This search goes through 13 crystals with the antifluorite structure one at a time, calculating the elastic constant C11 with PET-MAD-S 1.6 in UPET 0.3.1, until one reaches 81.4 GPa within 5.0 GPa.

Previous calculations provide the volume per atom for every candidate, listed below.

| candidate | volume per atom (Å³) |
|---|---|
| Zn2Au | 18.5 |
| Zn2Ge | 17.8 |
| Be2C | 6.7 |
| Zn2Sn | 21.3 |
| Al2Cu | 15.9 |
| Mg2Ge | 21.5 |
| Al2Pd | 17.3 |
| Mg2Sb | 26.8 |
| Ag2Pb | 24.9 |
| In2Au | 23.7 |
| Ga2Au | 18.8 |
| Al2Au | 18.3 |
| Mg2Si | 21.1 |

The choice is guided by earlier results for crystals with the antifluorite structure: in these, a larger volume per atom usually comes with a lower elastic constant C11.

For Zn2Ge, the first candidate, the elastic constant C11 is 91.4 GPa.

The value is too high, so the next candidate, Al2Au, has a larger volume per atom (18.3 Å³). It yields 134.7 GPa.

With Al2Au the result drifted away from the target, against expectation from the volume per atom. So the volume per atom is not all that counts, and we went on. Since the value is too high, the next candidate is Mg2Si, with a larger volume per atom of 21.1 Å³. Its result is 129.2 GPa.

The result is above the target, so we moved to In2Au, whose volume per atom is larger at 23.7 Å³. It gives 79.6 GPa.

So this is the one, and the search is complete after four runs.